### Locating a crystal with a set band gap among crystals that contain gallium

Which of 12 crystals that contain gallium has a band gap of 1.672 eV, within 0.200 eV? The band gap is calculated with PBE in Quantum ESPRESSO, one candidate at a time. Geometries come from a prior relaxation with PBEsol.

For all candidates the mean atomic mass is known and listed below.

```json
[
  {"candidate": "AlGaAsN", "structure": "Pm", "mean atomic mass (u)": 46},
  {"candidate": "Sc2Al2GaInN6", "structure": "C2", "mean atomic mass (u)": 34},
  {"candidate": "AlGaP2O8", "structure": "C2", "mean atomic mass (u)": 24},
  {"candidate": "Ta3Ga2Mo3C4", "structure": "P3m1", "mean atomic mass (u)": 85},
  {"candidate": "Ga2AsN", "structure": "R3m", "mean atomic mass (u)": 57},
  {"candidate": "AlGa3O6", "structure": "R3", "mean atomic mass (u)": 33},
  {"candidate": "AlGaO3", "structure": "R32", "mean atomic mass (u)": 29},
  {"candidate": "Ga2Cu2SeS3", "structure": "Pc", "mean atomic mass (u)": 55},
  {"candidate": "GaN", "structure": "zinc blende", "mean atomic mass (u)": 42},
  {"candidate": "GaInSb2", "structure": "P3m1", "mean atomic mass (u)": 107},
  {"candidate": "Ga2CO", "structure": "P3m1", "mean atomic mass (u)": 42},
  {"candidate": "Y2GaN3", "structure": "I4/mmm", "mean atomic mass (u)": 48}
]
```

For crystals that contain gallium, earlier results link a higher mean atomic mass to a smaller band gap in most cases. The choice follows this rule.

1. For AlGaAsN, the first candidate, the band gap is 0.000 eV.
2. The value falls short of the target, so the next candidate has a lower mean atomic mass. AlGaP2O8, at 24 u, gives 5.021 eV.
3. The value lies above the target, so GaN is chosen for its higher mean atomic mass, 42 u. It yields 1.786 eV.

That is close enough to the target, and this crystal is the one looked for.